At what biaxial strain in the (0001) plane does the mean nearest-neighbour distance of NiSe (NiAs type) come to 2.496 Å, within 0.002 Å? Calculations with PET-OMat-S in UPET 0.3.1 answer this. The available settings are limited to -2, -1, 0, +1 and +2 %.

Our first try is at 0 %, which gives 2.500 Å. Our current value is too high, and stretching a crystal usually moves its atoms apart. The search therefore moves to −2 %, which gives 2.479 Å. The target lies between the results at −2 % and 0 %, so we try −1 %, which lies between them. It gives 2.489 Å. Neither −1 % nor 0 %, which are neighbours among the settings, gives a result within the tolerance, although the target of 2.496 Å lies between their results. The closest is 0 %, with 2.500 Å. A straight line between the two points reaches the target at about −0.4 %.